## Finding the strain along [110] under uniaxial stress that gives TaC (rock salt) a target density

Target: a density of 13.83 g/cm³ for TaC (rock salt), within 0.01 g/cm³. The setting varied is strain along [110] under uniaxial stress, and each run is carried out with BLYP in VASP. No intermediate settings are available, as runs are limited to -0.8, 0, +0.8 and +1.6 %.

Starting at 0 % gives a value of 13.77 g/cm³. At this point the result is too low. It is known that stretching a crystal usually lowers its density, so the search moves to -0.8 %, obtaining 13.83 g/cm³. This meets the target of 13.83 g/cm³ within the tolerance, which concludes the search.